Question: for which strain along [0001] under uniaxial stress is the density of HfN (NiAs type) equal to 13.69 g/cm³, within 0.02 g/cm³? I settle it with calculations at the r2SCAN level in VASP 6.6.1. Only the following settings can be computed: 0, +1.2, +2.4 and +3.6 %.

The first run, at 0 %, gives 13.89 g/cm³.

With the value too high, I use the fact that stretching a crystal usually lowers its density and pick +2.4 % next. This gives 13.68 g/cm³. The result lies within the tolerance, and I end the search.